At which thickness of a film with (11-20) faces does the mean nearest-neighbour distance of TiMoN2 (P-6m2) come to 2.0096 Å? The tolerance is 0.0040 Å. To answer this, I ran PET-OMAD-S calculations in UPET. The set of possible settings is 4.3, 5.7, 7.1 and 8.6 Å, and no others can be run.

I started at 8.6 Å. This gives 2.0400 Å. A value above the target at the end of the range leaves only one direction open. The run with 7.1 Å comes next and gives 2.0291 Å. The result is closer to the target, but not close enough. I continued in the same direction to 4.3 Å. There the result is 1.9585 Å. The runs at 4.3 Å and 7.1 Å enclose the target. The setting 5.7 Å lies between them. There the result is 2.0082 Å. This value is close enough to 2.0096 Å. No further runs are needed.